At which biaxial strain in the (0001) plane does the density of states near the Fermi level of Ti3Ir3Si2Ge (P-6) reach 0.798 states/eV per atom, within 0.010 states/eV per atom? Calculations with PBEsol in Quantum ESPRESSO 7.5 are used to find it. The available settings are -2, -1, 0, +1 and +2 %, and runs at any other setting are not possible.

The search begins at 0 %, which gives 0.713 states/eV per atom.

Too low. To find the direction, a second run follows at +2 %, giving 0.875 states/eV per atom.

A linear estimate from the last two runs puts the target near +1.0 %. The next run is at +1 %, the closest setting available, and gives 0.801 states/eV per atom.

That meets the target of 0.798 states/eV per atom. Search complete.